The mean nearest-neighbour distance of 15 crystals that contain germanium is not yet known. One with 2.50 Å, within 0.04 Å, is wanted. They are calculated one at a time with r2SCAN in GPAW.

The mean atomic mass of each candidate is already known:

```
candidate,mean atomic mass (u)
Pt4Si3Ge (Pm),117.15
GeS (zinc blende),52.34
CoNi3Si3Ge (Pm),48.99
Si3Ge (R3m),39.22
GeSnTe2 (Cm),111.63
Ge3C5 (Cm),34.74
Ge2TeSe (Cm),87.96
GeSnSeS3 (Ima2),61.08
Si3GeN4O2 (P1),24.49
SrGeS3 (cubic perovskite),51.29
Si4Ge3C (P-43m),42.78
Ti2SiGe3 (C2),56.95
RuGe2 (Cmce),82.11
NbSi3Ge3C (R3m),50.88
TiGe2S2O4 (P1),35.69
```

Earlier results for crystals that contain germanium show that a higher mean atomic mass mostly goes with a larger mean nearest-neighbour distance. This guides the choice among the candidates.

NbSi3Ge3C goes first and gives 2.12 Å.

Since this falls short of the target, the search moves to a higher mean atomic mass. RuGe2 has 82.11 u and gives 2.53 Å.

This crystal is the one sought. No further candidates need checking.